Which of the crystals of space group P-6m2 has the wanted shear modulus

The question was which of 13 crystals of space group P-6m2 reaches a shear modulus of 186.79 GPa within 6.00 GPa, and we answered it by calculating one candidate at a time with PBEsol in the unnamed code. The table below lists the volume per atom of each candidate, as known from earlier calculations.

| candidate | volume per atom (Å³) |
|---|---|
| HfTaAlC | 15.04 |
| TaAlMoC | 13.62 |
| InAg2Au | 18.18 |
| ZrNi6Si4 | 11.95 |
| Nb4Se3S | 16.89 |
| Y2Sc2Si3 | 24.58 |
| TiTa2CN2 | 10.51 |
| RbGe2AsBr2 | 27.21 |
| Ti3MoN4 | 9.55 |
| LaScIn2O6 | 14.57 |
| Nb2AsP | 16.34 |
| LaAlGa | 23.78 |
| LaSc7 | 24.85 |

Among crystals of space group P-6m2, a larger volume per atom has mostly gone with a lower shear modulus in earlier results, and this guides which candidate to try.

1. The first candidate is RbGe2AsBr2, whose shear modulus comes out as 16.60 GPa.
2. The value is below the target, and the next candidate therefore has a smaller volume per atom. For TiTa2CN2, with 10.51 Å³, the result is 183.10 GPa.

That is close enough to the target, 186.79 GPa, and the search ends with this crystal after two runs.